## As2SeS2 (single layer): biaxial strain in its plane required for a given band gap

We look for the biaxial strain in its plane at which As2SeS2 (single layer) has a band gap of 2.889 eV, within 0.008 eV. The runs use HSE06 in VASP 6.6.1. The structures used here are those relaxed with PBE. Runs can be carried out at -2, -1, 0, +1 and +2 % and at no other setting.

First run: +2 %, result 2.982 eV.

The first run, made at the end of the available range, gave too high a value. This leaves the settings on one side only. Of these, 0 % is next, and it yields 2.928 eV.

From the last two runs, a straight line puts the target near −1.4 %. Taking the closest setting, −1 %, gives 2.890 eV.

This meets the target 2.889 eV within the tolerance. The search ends, having taken three runs.